## Choosing among crystals of two elements to match a set volume per atom

The aim is to find a crystal among 10 crystals of two elements whose volume per atom is 17.58 Å³, accurate to 0.70 Å³. Candidates are run one at a time with PBE in VASP. The mean atomic mass of all candidates is already available, as shown in the following table.

```
candidate	structure	mean atomic mass (u)
Sn4Se3	R-3m	101.7
KCl	CsCl type	37.3
AlH4	I4/mmm	6.2
FeSi3	ReO3 type	35.0
H2Se	antifluorite	27.0
ScIn4	P-1	100.8
AlPd4	Im-3m	90.5
Si3Cl2	P-6m2	31.0
MnS	zinc blende	43.5
SiC2	Pm	17.4
```

The choice is guided by earlier results for crystals of two elements, in which candidates with a higher mean atomic mass mostly have a larger volume per atom.

The search begins with AlH4, giving 8.66 Å³. Too low, then, so we look for a higher mean atomic mass and pick MnS (43.5 u). The result is 15.57 Å³. The value falls short of the target, which points to a higher mean atomic mass. The next candidate is AlPd4, with 90.5 u, giving 18.05 Å³. This crystal is the one sought, which ends the search after three runs.